**Crystals that contain tin: search for a given bulk modulus**

To find which of 12 crystals that contain tin reaches a bulk modulus of 121.6 GPa within 3.0 GPa, we ran PET-MAD-S 1.6 calculations in UPET, one candidate at a time. The volume per atom of each candidate was already known from earlier calculations and is listed below.

| candidate | structure | volume per atom (Å³) |
|---|---|---|
| CuAu2Sn3 | P6_3/mmc | 21.48 |
| Si8GeSn6C | Cm | 23.76 |
| CuAgHgSnSe4 | I-4 | 26.41 |
| Cu4PdSn | F-43m | 13.62 |
| AuPdSnBi | P3m1 | 22.99 |
| HgSnPb2Te4 | P4/mmm | 33.01 |
| Si4SnPbC4 | P3m1 | 14.83 |
| SiGeSn2 | P3m1 | 28.18 |
| Sn2NClF4 | Pmmm | 20.02 |
| GeSn2Pb3 | P3m1 | 36.43 |
| Si5GeSnC5 | Pm | 12.66 |
| Li2MgGe2Sn | R3m | 21.10 |

Among crystals that contain tin, a larger volume per atom had mostly gone with a lower bulk modulus in earlier results, and we chose candidates accordingly.

For Li2MgGe2Sn, the first candidate, the result was 42.8 GPa. Too low. The next candidate, Si5GeSnC5, had a smaller volume per atom of 12.66 Å³ and came out at 168.0 GPa. The last two results, on a straight line, pointed to a volume per atom of about 15.79 Å³. Among those left, Si4SnPbC4 (14.83 Å³) was nearest. Its result was 82.7 GPa. From a linear estimate through the last two results, the target lay near a volume per atom of 13.84 Å³. Of the candidates left, Cu4PdSn came closest with 13.62 Å³. It gave 122.8 GPa. This crystal met 121.6 GPa, which ended the search after four runs.